The task: among 10 crystals that contain vanadium, find one with a maximum atomic spin moment of 0.89 μB, within 0.04 μB. Each candidate is calculated in turn with PBE+D3(BJ) in VASP 6.6.1.

The volume per atom of every candidate is known from earlier calculations. Here they are.

```
candidate  structure  volume per atom (Å³)
VSn2Se6        P-3m1                  23.4
ZrVSe2S2       P-3m1                  20.0
LaVSe4          P2/m                  24.4
VSnS4           C2/m                  19.5
VReTeS3         P3m1                  18.8
VTeSe          P-3m1                  21.7
HfVS4           P2/m                  18.8
VTeBrCl         Imm2                  24.8
VInSe2S2          Cm                  21.8
V2W2Se3S5       P3m1                  17.9
```

A rule from earlier results applies to crystals that contain vanadium. Those with a larger volume per atom mostly have a larger maximum atomic spin moment. So the volume per atom guides the choice.

The first candidate is LaVSe4. Its maximum atomic spin moment comes out at 1.47 μB. That is too high. So a crystal with a smaller volume per atom comes next: VTeSe, whose volume per atom is 21.7 Å³. It gives 0.87 μB. That is close enough to 0.89 μB. The search ends after two runs.